**The band gap of InGaZnO4 (R3m) as a function of strain along [0001] under uniaxial stress, with a search for a target value**

Here I determine, with LDA calculations in the unnamed code, the strain along [0001] under uniaxial stress at which InGaZnO4 (R3m) has a band gap of 1.368 eV within 0.005 eV. Runs were possible only at -4.5, -3, -1.5 and 0 %, so the answer is limited to these settings.

At 0 %, the first result is 1.315 eV.

The first run uses the setting at one end of the range and gives a value that is too low. Only settings on one side remain, so −1.5 % comes next. It gives 1.366 eV. With this, the search is done. The result is within the tolerance, and it took two runs.